# Which of the gallium vacancies in crystals that contain phosphorus has the wanted defect formation energy?

Which of 12 gallium vacancies in crystals that contain phosphorus has a defect formation energy of 1.6 eV, within 0.1 eV? We calculate the defect formation energy with PBE in VASP 6.6.1, one candidate at a time.

From earlier calculations, the candidates have the following values of maximum shift of a host atom.

| candidate | crystal structure | defect | max. shift of a host atom (Å) |
|---|---|---|---|
| GaInAsP | R3m | Ga vacancy, cell of 27 atoms | 0.282 |
| Ga4AsPN2 | P3m1 | Ga vacancy (next to 3 N), cell of 31 atoms | 0.424 |
| Al2Ga4PN5 | P3m1 | Ga vacancy (site 2 of 4), cell of 35 atoms | 0.351 |
| Al5Ga3Sb4P4 | R3m | Ga vacancy (site 2 of 3), cell of 47 atoms | 0.427 |
| AlGaSbP | R3m | Ga vacancy, cell of 27 atoms | 0.446 |
| Ga3InP4 | R3m | Ga vacancy (site 3 of 3), cell of 31 atoms | 0.091 |
| Al2Ga3AsP4 | Imm2 | Ga vacancy (next to 2 As and 2 P), cell of 29 atoms | 0.263 |
| Ga4AsP3 | P-43m | Ga vacancy, cell of 31 atoms | 0.304 |
| GaIn2As2P | Cm | Ga vacancy (next to 4 As), cell of 23 atoms | 0.429 |
| GaBP2 | R3m | Ga vacancy, +1% biaxial strain in the (0001) plane, cell of 27 atoms | 0.402 |
| AlGa5P2N4 | P3m1 | Ga vacancy (site 1 of 5), cell of 35 atoms | 0.534 |
| Al2Ga2BP5 | R3m | Ga vacancy (site 1 of 2), cell of 29 atoms | 0.273 |

Earlier results for gallium vacancies in crystals that contain phosphorus show that those with a larger maximum shift of a host atom mostly have a lower defect formation energy. We use this to guide the choice of the next candidate.

For the Ga vacancy in GaBP2, the first candidate, the calculated defect formation energy is 2.5 eV. Since the result is above the target, we look for a larger maximum shift of a host atom. The Ga vacancy in AlGaSbP, at 0.446 Å, gives 1.6 eV. The search ends here, as this crystal matches what we were looking for.